Screening crystals of space group I-42d for a target minimum direct gap

Among 8 crystals of space group I-42d, one with a minimum direct gap of 4.728 eV to within 0.100 eV is sought. Candidates are calculated one after another, using PBE in SIESTA.

The volume per atom of each candidate is known from earlier calculations and is listed below.

| candidate | volume per atom (Å³) |
|---|---|
| ScInN2 | 15.51 |
| NaPN2 | 11.16 |
| Y2CdS4 | 24.11 |
| Sc2CdS4 | 21.01 |
| GeO2 | 16.23 |
| AlAgS2 | 21.84 |
| La2CdS4 | 23.58 |
| AlAgTe2 | 31.45 |

Earlier results show that for crystals of space group I-42d the minimum direct gap is mostly smaller when the volume per atom is larger. The choice of candidates follows this trend.

The first candidate is Y2CdS4, with a calculated minimum direct gap of 1.682 eV.

Since the value falls short of the target, the search moves to a smaller volume per atom and takes NaPN2 (11.16 Å³). Its result is 4.701 eV.

This lies within the tolerance, which identifies this crystal as the one sought.